## Finding the thickness of a film with (10-10) faces that gives InAs (wurtzite) a set electron affinity

WC calculations in SIESTA are used to find the thickness of a film with (10-10) faces at which InAs (wurtzite) has an electron affinity of 3.54 eV, to within 0.04 eV. The crystal structures had been relaxed with PBEsol before these calculations. Runs are limited to 3.7, 7.5, 11.2 and 14.9 Å.

Starting at 11.2 Å, the result is 4.19 eV.
Above target. To find the direction, a second run at 14.9 Å: 4.35 eV.
That went the wrong way. Trying 3.7 Å instead gives 3.55 eV.
That lies close enough to the target of 3.54 eV, and the search stops here after three runs.

The full set of runs follows, in order of execution.

```
thickness (Å),electron affinity (eV)
11.2,4.19
14.9,4.35
3.7,3.55
```